Finding the biaxial strain in the (001) plane that gives MnPS3 (C2/m) the wanted volume per atom

I want to know at what biaxial strain in the (001) plane the volume per atom of MnPS3 (C2/m) comes to 20.46 Å³, within 0.04 Å³, and I determine this from rev-vdW-DF2 calculations run in VASP 6.6.1. I can run the calculation at 0, +0.8, +1.6 and +2.4 % and at no other setting.

Starting point: 0 %, with a result of 19.93 Å³. It is known that stretching a crystal usually gives it more volume. The value I have is too low, so I stepped to +1.6 % on the appropriate side and obtained 20.44 Å³. This is close enough to the target of 20.46 Å³, and the search ends after two runs.